The volume per atom of TaCoRhRu (Pmmm) depends on the pressure. We look for the setting that gives 13.777 Å³, within 0.020 Å³. Each run uses PET-OMat-S in UPET. Only a fixed set of settings is available: 0, 2.5, 5 and 7.5 GPa.

The search starts at 0 GPa, with a result of 13.909 Å³. Our current result is too high. Because pressure lowers the volume per atom, we choose 5 GPa next. That run gives 13.638 Å³.

The last two runs give a linear estimate of about 2.4 GPa. We choose 2.5 GPa, the closest setting, and find 13.770 Å³. This meets the target of 13.777 Å³. The search ends.